Target: a volume per atom of 28.210 Å³, within 0.700 Å³. Candidates: 12 crystals that contain arsenic. Method: rVV10 in the unnamed code, one candidate per run. The mean atomic mass is known for every candidate. It is listed below.

| candidate | mean atomic mass (u) |
|---|---|
| B2AsN (Amm2) | 27.64 |
| ZnGa2SiAs4 (I-42m) | 66.57 |
| AlB2As3 (P3m1) | 45.56 |
| B2AsN (Imm2) | 27.64 |
| AlB5As2N4 (P3m1) | 23.91 |
| MoAsBr (P-6m2) | 83.59 |
| AlB5As6 (P-62m) | 44.21 |
| Sb2As4Te8S (C2/m) | 106.40 |
| AlB3As4 (C2/m) | 44.89 |
| AsPTe3 (P2/m) | 97.74 |
| GaAsP2Te6 (R3) | 97.22 |
| AlBAs2 (P-3m1) | 46.91 |

In earlier results for crystals that contain arsenic, a larger volume per atom mostly comes with a higher mean atomic mass. Candidates are chosen with this in mind. We start with AlB5As2N4. It gives 11.300 Å³. Since the value is too low, we try AsPTe3. Its mean atomic mass of 97.74 u is higher. The result is 28.520 Å³. The result is close enough to 28.210 Å³, so this is the crystal looked for.